Here 10 crystals that contain aluminium are searched for a volume per atom of 9.63 Å³, within 0.60 Å³. MACE-MPA-0 runs in MACE 0.3.16 take them one after another. Candidates with their known mean atomic mass:

```
candidate,structure,mean atomic mass (u)
Al4CoNi3,Pmmm,42.9
Al3InN4,R-3m,31.5
TaAlC2,P4/mmm,58.0
AlIn3N4,Pc,53.4
YAl2Cu3O6,C2/m,35.8
BaAl2Ga2,Imm2,66.1
AlGa2SbAs2,Imm2,73.0
Nd2AlGaO6,R-3,48.1
AlGaBi2,P-4m2,128.7
AlInCO,P6_3mc,42.5
```

Among crystals that contain aluminium, those with a higher mean atomic mass mostly have a larger volume per atom, according to earlier results. The choice follows that. The first candidate is YAl2Cu3O6. Its volume per atom comes out as 11.88 Å³. The last result is above the target, so the search moves to a lower mean atomic mass. Al3InN4, with 31.5 u, gives 9.56 Å³. With this result, the crystal sought is identified.